# Searching crystals that contain aluminium for a wanted bulk modulus

To find which of 9 crystals that contain aluminium has a bulk modulus of 128.37 GPa, within 5.00 GPa, we run SevenNet-l3i5 calculations in SevenNet 0.13.0 on one candidate at a time.

Here is the formation energy of each candidate, as found in earlier calculations.

```
candidate      structure  formation energy (eV/atom)
Mg5ZnAl2            Amm2                        0.00
AlPd7             I4/mmm                       -0.34
Al2GaIn5As2P6         Cm                       -0.32
MnAl4NiRh2          Cmmm                       -0.79
Al2TeC               R3m                       -0.06
Al10GaInAs12        Amm2                       -0.47
Al4As3P             Amm2                       -0.54
Al3SbAs2            P3m1                       -0.36
Al2Ni9Ge           P-3m1                       -0.41
```

Among crystals that contain aluminium, a higher formation energy mostly goes with a lower bulk modulus, according to earlier results. This helps us choose.

Candidate one is Al3SbAs2, and its bulk modulus is 58.12 GPa. Too low. We pick a crystal with a lower formation energy, MnAl4NiRh2 (-0.79 eV/atom), and get 155.71 GPa. A straight line through the last two results puts the target at a formation energy of about -0.67 eV/atom. Of the crystals left, Al4As3P (-0.54 eV/atom) comes nearest, and it gives 71.68 GPa. Here the search finds nothing. Going by the results and by the rule that guided the search, the formation energy of the wanted crystal should lie between -0.79 eV/atom and -0.54 eV/atom. No untried candidate has a formation energy in that range. Of all results, the one for MnAl4NiRh2 came closest, at 155.71 GPa.